I wanted to find which of 13 crystals that contain niobium has a density of states near the Fermi level of 1.3 states/eV per atom, within 0.1 states/eV per atom, calculating the density of states near the Fermi level for one candidate at a time with PBE in VASP 6.6.1. The table below gives the mean nearest-neighbour distance of each candidate, taken from earlier calculations.

<table>
<tr><th>candidate</th><th>structure</th><th>mean nearest-neighbour distance (Å)</th></tr>
<tr><td>Ta2NbAl6</td><td>C222</td><td>2.72</td></tr>
<tr><td>NbVWSi6</td><td>P2</td><td>2.52</td></tr>
<tr><td>TiNbMo2</td><td>C2/m</td><td>2.72</td></tr>
<tr><td>Ti2Nb3Mo3</td><td>Pmm2</td><td>2.74</td></tr>
<tr><td>Zr2Nb2N3</td><td>I4/mmm</td><td>2.18</td></tr>
<tr><td>Nb5As4</td><td>I4/m</td><td>2.67</td></tr>
<tr><td>Nb6AuPt</td><td>Pm-3</td><td>2.65</td></tr>
<tr><td>HfNb2N3</td><td>P-3m1</td><td>2.22</td></tr>
<tr><td>NbAlNiCu</td><td>P4mm</td><td>2.55</td></tr>
<tr><td>TiNbMo4</td><td>P2/m</td><td>2.72</td></tr>
<tr><td>NbAl3C4</td><td>Cmmm</td><td>2.15</td></tr>
<tr><td>Zr3NbSi4</td><td>Pmmm</td><td>2.69</td></tr>
<tr><td>Hf2NbC2N</td><td>I4mm</td><td>2.26</td></tr>
</table>

Earlier results for crystals that contain niobium show that those with a larger mean nearest-neighbour distance mostly have a higher density of states near the Fermi level. I use this to guide the choice.

I began with Ta2NbAl6, whose density of states near the Fermi level I calculated as 0.7 states/eV per atom. The result is below the target. Next came Ti2Nb3Mo3, with a larger mean nearest-neighbour distance of 2.74 Å, which gave 1.3 states/eV per atom. With this result inside the tolerance, I have found the crystal, after two runs.